The aim of this numerical experiment is to find the share of Se replaced by S at which the lattice parameter b of GeSe (single layer) reaches 4.269 Å, within 0.004 Å, using PBE calculations in GPAW 26.7.0. Within the present set of calculations, the setting can take only the values 0, 25, 50, 75 and 100 %, and values in between are not accessible.

Starting at 75 %, we obtain 4.345 Å. The result lies above the target. One run alone does not reveal the direction in which to move, so we try 100 % next and obtain 4.370 Å. Because the change took the value further from the target, the search turns to 50 %, on the other side, which yields 4.298 Å. From a straight line through the last two points, the target should lie at about 30 %. The closest setting that can be used is 25 %, which yields 4.267 Å. With this value inside the tolerance, the search is complete after four runs.

The complete sequence of runs, from the first to the last, is given in the following table.

| share replaced (%) | b (Å) |
|---|---|
| 75 | 4.345 |
| 100 | 4.370 |
| 50 | 4.298 |
| 25 | 4.267 |